# Finding the biaxial strain in the (001) plane that gives HfSi4GeN8 (Pm) a target strain normal to the plane

Search over biaxial strain in the (001) plane for HfSi4GeN8 (Pm), target strain normal to the plane 0.88 % within 0.20 %, using SevenNet-l3i5 in SevenNet. Choice of setting is restricted to -2.4, -1.2, +1.2 and +2.4 %.

First run at +1.2 %: -0.88 %. So far the value is too low. It is known that a crystal that is stretched in a plane usually gets thinner across it, so the next run uses -1.2 % and gives 0.80 %. The target of 0.88 % is met within tolerance, so the search stops here.